The aim is to determine at which share of Te replaced by Se the lattice parameter b of Bi2Sb2Te3S3 (Cm) reaches 3.98 Å, within 0.01 Å. This is addressed with calculations at the LDA level in CP2K. Calculations are available only at 0, 33.3, 66.7 and 100 %.

At 0 %, the starting point, the calculation gives 4.06 Å. A value that is too high at the very edge of the range leaves only one direction open. Accordingly, 66.7 % is tried next, with a result of 3.96 Å. As the target falls between the values obtained at 0 % and 66.7 %, an intermediate run is made at 33.3 %. The result is 4.02 Å. Although 3.98 Å lies between the results for 33.3 % and 66.7 %, which are adjacent among the available settings, both results lie outside the tolerance. The best available setting is therefore 66.7 %, with 3.96 Å. Linear interpolation between the two gives approximately 56 % as the point where the target would be met.